Which of these 8 crystals that contain carbon comes to a density of 14.794 g/cm³ within 0.300 g/cm³? Candidates are taken one at a time, with PBE calculations in VASP. The mean atomic mass is available for all the candidates, as follows.

| candidate | mean atomic mass (u) |
|---|---|
| HfTiMo2CN3 (P3m1) | 59.04 |
| Ti3V3Tl2C2 (P-4m2) | 72.92 |
| Co2TeC (Pmn2_1) | 64.37 |
| PrRh3C2 (P6/mmm) | 78.94 |
| WC (WC type) | 97.93 |
| TaNb2C3 (P-6m2) | 67.13 |
| Ta2Mo2CN (I-4m2) | 96.64 |
| TaMoCN (P3m1) | 75.73 |

Earlier results for crystals that contain carbon show that those with a higher mean atomic mass mostly have a higher density, which guides the choice here.

First up is Co2TeC, which gives 7.919 g/cm³.

Since that is too low, WC is run next for its higher mean atomic mass (97.93 u). It gives 15.407 g/cm³.

The last two results, joined by a straight line, point to a mean atomic mass of about 95.18 u. Running Ta2Mo2CN (96.64 u), the nearest remaining, gives 12.423 g/cm³.

No match found over three runs. The search rule, taken with the results to date, points to a mean atomic mass between 96.64 u and 97.93 u for the crystal we are after. None of the candidates not yet tried lies in that interval. The closest was WC, at 15.407 g/cm³.